The target is a minimum direct gap of 1.926 eV for AlGaCd3SnO8 (Cm), within 0.020 eV. The corresponding biaxial strain in the (010) plane is located by a sequence of HSE06@PBE calculations in GPAW. All values refer to crystal structures that had been relaxed with PBE in an earlier step. The set of settings at which runs are possible is limited to -2, -1, 0, +1 and +2 %.

The search begins at 0 %, where the value is 2.127 eV. The first result lies above the target, but the direction in which to proceed cannot be inferred from one run. At −1 %, the value is 2.203 eV. Linear estimation from the last two results places the target near +2.6 %. The closest setting available is +2 %, where the value is 1.938 eV. This value meets the target of 1.926 eV within the tolerance, and no further run is needed.